Using Quantum ESPRESSO with WC, I determine at which thickness of a film with (10-10) faces the ionisation energy of BN (wurtzite) is 6.456 eV, to within 0.002 eV. The crystal structures were relaxed beforehand with PBEsol. My calculations are restricted to the settings 6.6, 8.8, 11 and 13.2 Å, so I cannot evaluate any value in between.

I begin with a run at 8.8 Å and obtain 6.380 eV.

The result falls short of the target. To see which way to move, I make a second run at 6.6 Å, which gives 5.777 eV.

The last step went the wrong way, so I go to 11 Å, on the other side. It gives 6.457 eV.

This is within the tolerance, so I stop here.